# Searching crystals of space group P-4m2 for a given effective hole mass

We have 9 crystals of space group P-4m2, and we want the one whose effective hole mass comes to 0.183 mₑ, give or take 0.030 mₑ. Each candidate gets its own PBEsol calculation in VASP.

From earlier calculations, we already know the minimum direct gap of each candidate:

| candidate | minimum direct gap (eV) |
|---|---|
| ScAlP2 | 1.25 |
| Al2SbAs | 0.62 |
| GaAl3As4 | 1.34 |
| ZnSiP2 | 0.72 |
| YGaN2 | 1.75 |
| MgZnSe2 | 1.75 |
| Al2Ga3InP6 | 1.33 |
| Al3InSb2As2 | 0.82 |
| Cs2Sn2Br3Cl3 | 0.35 |

Earlier results for crystals of space group P-4m2 show that those with a larger minimum direct gap mostly have a larger effective hole mass, and we use this to guide the choice.

We begin with MgZnSe2. The calculation gives 0.341 mₑ. Too high. GaAl3As4, whose minimum direct gap is 1.34 eV, is smaller in minimum direct gap and gives 0.195 mₑ. This is the crystal we were looking for, so the search ends here.